Which of 17 crystals of space group P3m1 has a maximum zone-centre phonon frequency without LO shift of 639.64 cm⁻¹, within 10.00 cm⁻¹? We calculate the maximum zone-centre phonon frequency without LO shift for one candidate at a time, using PBEsol in VASP. Earlier calculations provide a useful starting point. The table lists the bulk modulus of every candidate.

```
candidate    bulk modulus (GPa)
ZnCd3TeSe3                51.60
ScCuS2                    96.76
HfMoN                    242.11
Ga2BSb3                   62.21
Zn4TeSeS2                 65.73
Be2Cd2TeSe3               56.76
Al4BiAs3                  62.02
ZnCd2TeS2                 54.48
NaLi5As2                  32.57
Hg4Se3S                   52.67
Al4AsP3                   82.96
MgZn3Se4                  59.97
Al2GaSb3                  53.21
MgZn2SeS2                 66.18
Ge2SnS3                   51.00
HfMoC                    224.18
Mg4TeSe3                  44.17
```

Earlier results for crystals of space group P3m1 show that those with a higher bulk modulus mostly have a higher maximum zone-centre phonon frequency without LO shift. We use this to guide the choice.

1. First in line is MgZn3Se4. The calculated maximum zone-centre phonon frequency without LO shift is 317.35 cm⁻¹.
2. That is too low, so next we pick a crystal with a higher bulk modulus: HfMoC, at 224.18 GPa. It gives 636.48 cm⁻¹.

The result lies within the tolerance, so we have found the crystal we wanted after two runs.